### Crystals that contain beryllium: picking a crystal by its band gap

Find one of 10 crystals that contain beryllium whose band gap is 6.931 eV, within 0.200 eV. You compute the candidates one after another using r2SCAN+D3(BJ) in GPAW.

Previous calculations supply the mean nearest-neighbour distance of all candidates, listed below.

```
candidate   structure  mean nearest-neighbour distance (Å)
Be4I5Br3           P1                                 2.29
BeCl2            Ibam                                 2.03
BeI2             Ibam                                 2.42
RbBe2BO3F2        R32                                 1.60
Mg3BeC2         Pn-3m                                 2.24
BeBr2            Ibam                                 2.19
LiBe2BO3F2        R32                                 1.57
LiBeAs         P4/nmm                                 2.42
LiBeSb       P6_3/mmc                                 2.60
LiBeBi       P6_3/mmc                                 2.67
```

For crystals that contain beryllium, previous calculations show that mean nearest-neighbour distance and band gap mostly move in opposite directions. A larger mean nearest-neighbour distance thus points to a smaller band gap, and we choose accordingly.

For LiBeSb, the first candidate, you obtain 1.250 eV. The result lies below the target. You move to a smaller mean nearest-neighbour distance and pick RbBe2BO3F2 (1.60 Å), which yields 7.014 eV. The value is close enough to 6.931 eV, so this crystal is the answer.